**The search for a specified elastic constant C44 among crystals of space group P4/mmm that contain platinum**

Which of 10 crystals of space group P4/mmm that contain platinum has an elastic constant C44 of 139.9 GPa, to within 3.0 GPa? To answer this, the elastic constant C44 is calculated for one candidate at a time, with SevenNet-l3i5 in SevenNet 0.13.0.

Each candidate's volume per atom, known from earlier work of this kind, is given in the table that follows.

| candidate | volume per atom (Å³) |
|---|---|
| Fe2Ni5Pt | 11.760 |
| Co2Ni5Pt | 11.479 |
| MnPt | 15.214 |
| NiPt2Sn | 15.666 |
| Ta2CuPt | 16.146 |
| Ga2PtRh | 14.834 |
| Ti2CuPt | 15.223 |
| CoNi6Pt | 11.497 |
| Fe7Pd6Pt | 14.062 |
| Ti4Co5Pt | 13.208 |

Since earlier results for crystals of space group P4/mmm that contain platinum show the elastic constant C44 mostly to be lower when the volume per atom is larger, the candidates are chosen with this in mind.

Starting with MnPt, we obtain an elastic constant C44 of 90.5 GPa. Since the value falls short of the target, the next candidate should have a smaller volume per atom. This is Fe2Ni5Pt, at 11.760 Å³, which yields 91.1 GPa. The result is below the target. We therefore move to a smaller volume per atom and take Co2Ni5Pt (11.479 Å³), which gives 137.9 GPa. Since this agrees with 139.9 GPa, the crystal sought has been found, after three runs.